Searching crystals of two elements for a chosen mean nearest-neighbour distance

The task: find, among 9 crystals of two elements, a crystal whose mean nearest-neighbour distance comes within 0.0500 Å of 2.8397 Å. CP2K 2026.2 computes one candidate after the other with PBE.

The search can draw on the mean atomic mass, known for all candidates and listed below.

| candidate | structure | mean atomic mass (u) |
|---|---|---|
| ZnSe | wurtzite | 72 |
| MgSn3 | P6_3/mmc | 95 |
| TiO2 | C2/c | 27 |
| VSi2 | P6_422 | 36 |
| TiCo | WC type | 53 |
| TaN | rock salt | 97 |
| Sc2O3 | R3m | 28 |
| LaS | rock salt | 85 |
| YC2 | I4/mmm | 38 |

For crystals of two elements, earlier results link the two properties: where the mean atomic mass is higher, the mean nearest-neighbour distance is mostly larger too. That pattern steers the search. We begin with Sc2O3, which gives 2.0631 Å. To raise the value, we try ZnSe, with a mean atomic mass of 72 u, which is higher. It returns 2.4897 Å. Since the value lies below the target, we choose MgSn3 for its higher mean atomic mass, 95 u. Its result is 3.3230 Å. Drawing a straight line through the latest two points, we expect the target at a mean atomic mass of about 82 u. LaS, with 85 u, is the nearest choice and returns 2.9471 Å. For a crystal that meets the target of 2.8397 Å, the results and the search rule call for a mean atomic mass from 72 u to 85 u. That is where the search stops, because no untried candidate falls in the range. The closest value so far, 2.9471 Å, belongs to LaS.